Selection from crystals that contain tin on the basis of shear modulus

Which of 10 crystals that contain tin has a shear modulus of 38.44 GPa, within 0.60 GPa? Candidates are calculated one by one, using GFN1-xTB in tblite. Previous calculations provide the volume per atom for each candidate, as follows.

| candidate | structure | volume per atom (Å³) |
|---|---|---|
| Si4Ge6SnPb | P1 | 25.128 |
| Si4Ge5Sn | I-4m2 | 23.977 |
| Si3Ge4Sn3 | R3m | 26.046 |
| Si8Ge3Sn | P3m1 | 23.302 |
| Si6GeSn5 | P31m | 26.309 |
| Si3Sn13 | P3m1 | 31.777 |
| Si5SnN8 | F-43m | 9.438 |
| Si2Ge3Sn | Cc | 24.409 |
| Si5Ge6Sn | P3m1 | 23.850 |
| Si3Ge5Sn2 | Imm2 | 24.845 |

In crystals that contain tin, earlier calculations show the shear modulus tending to be lower when the volume per atom is larger. Candidates are chosen with this in mind. Starting with Si5Ge6Sn, the shear modulus comes out at 33.31 GPa. Next comes Si8Ge3Sn, chosen for its smaller volume per atom of 23.302 Å³ because the last result was too low, and it yields 34.63 GPa. The value falls short of the target. We therefore moved to Si5SnN8, whose volume per atom is smaller at 9.438 Å³, and obtained 132.10 GPa. Outcome: no match found. The guiding rule, taken together with the results so far, places the volume per atom of the required crystal between 9.438 Å³ and 23.302 Å³. No untried candidate lies in that interval. Closest result recorded: Si8Ge3Sn, with 34.63 GPa.